At which biaxial strain in the (001) plane does the volume per atom of AlGaN2O8 (C2) reach 11.338 Å³, within 0.020 Å³? Calculations with PBE in VASP answer this. Runs are available only at -1.6, -0.8, 0, +0.8 and +1.6 %.

At -0.8 %, the starting value is 10.988 Å³. The value so far is too low. Since stretching a crystal usually gives it more volume, the next setting is 0 %, which gives 11.101 Å³. A linear estimate from the last two runs puts the target at about +1.68 %, so we run the closest setting, +1.6 %, and get 11.325 Å³. The result is within tolerance, which ends the search after three runs.

In order of execution, the runs were as follows.

| strain (%) | volume per atom (Å³) |
|---|---|
| -0.8 | 10.988 |
| 0 | 11.101 |
| 1.6 | 11.325 |